This search seeks the biaxial strain in the (100) plane at which the volume per atom of Cs2Li2SiO4 (P-1) equals 16.368 Å³ within 0.040 Å³, computed with PBE in VASP. Calculations are available only at -3.6, -2.4, -1.2 and 0 %.

At -3.6 %, the result is 15.852 Å³. The result so far is too low. Given that stretching a crystal usually gives it more volume, -1.2 % is run next and yields 16.371 Å³.

This is within tolerance, and the search ends. Interpolated, the setting for exactly 16.368 Å³ is about -1.21 %.